### Which of the crystals that contain tantalum has the wanted maximum zone-centre phonon frequency without LO shift

We look for a crystal among 11 crystals that contain tantalum with a maximum zone-centre phonon frequency without LO shift of 809.56 cm⁻¹. A deviation of up to 20.00 cm⁻¹ is accepted. Each candidate is calculated separately with SevenNet at the SevenNet-l3i5 level.

For all candidates, the mean atomic mass is known in advance:

| candidate | structure | mean atomic mass (u) |
|---|---|---|
| TaNb3Se8 | P2/m | 90.95 |
| ScTaO4 | Pnc2 | 48.32 |
| TaAl10W | P312 | 52.88 |
| ZrTaN2 | P-6 | 75.05 |
| TaAlGe2O6 | Fm-3m | 44.92 |
| Li2TiTa | Pmm2 | 60.67 |
| TiTaCo6 | P-6m2 | 72.80 |
| Ta6Nb | C2/m | 168.37 |
| ScTaPb2O6 | Amm2 | 73.63 |
| Ta5VN6 | P-62m | 86.64 |
| Ta2NbN3 | P-6 | 82.80 |

For crystals that contain tantalum, earlier results link mean atomic mass and maximum zone-centre phonon frequency without LO shift. As the mean atomic mass rises, the maximum zone-centre phonon frequency without LO shift usually falls. The choice follows that link.

Candidate 1 is ScTaPb2O6. It gives 709.17 cm⁻¹. Too low. We move to a lower mean atomic mass and try Li2TiTa (60.67 u). The result is 442.29 cm⁻¹. Against expectation, Li2TiTa lands further from the target. Other factors besides the mean atomic mass play a role. Since the value is too low, we look for a lower mean atomic mass. ScTaO4 has 48.32 u. It gives 812.38 cm⁻¹. This is the crystal the search was after. It took three runs to find it.